We seek the strain along [11-20] under uniaxial stress at which ZnS (R3m) has a volume per atom of 19.349 Å³, within 0.020 Å³. The calculations use PBEsol in the unnamed plane-wave code. The search is limited to the settings 0, +1.2, +2.4 and +3.6 %.

We start at +3.6 %. The result is 19.485 Å³. The value so far is too high. We know that stretching a crystal usually gives it more volume. The next setting is therefore +1.2 %. It gives 19.315 Å³. The runs at +1.2 % and +3.6 % lie on either side of the target. A run at +2.4 %, between them, follows. It returns 19.402 Å³. The search ends without a match. Neighbouring settings +1.2 % and +2.4 % bracket the target 19.349 Å³. Both results lie outside the tolerance. Setting +1.2 % comes closest, with 19.315 Å³. Interpolating between the two gives about +1.7 %.

The next table gives each run from this solution in sequence.

| strain (%) | volume per atom (Å³) |
|---|---|
| 3.6 | 19.485 |
| 1.2 | 19.315 |
| 2.4 | 19.402 |